For HfSnO4 (P-4m2), the pressure that gives a lattice parameter a of 3.54 Å, within 0.01 Å, is sought with PBEsol calculations in ABINIT. Only the settings 0, 5, 10, 15 and 20 GPa are available for runs.

Run one: 0 GPa, with 3.56 Å.

It is known that pressure usually shortens the lattice parameters. With the current value too high, the next setting is 5 GPa, giving 3.54 Å.

That is close enough to 3.54 Å, within tolerance, so no further run is made.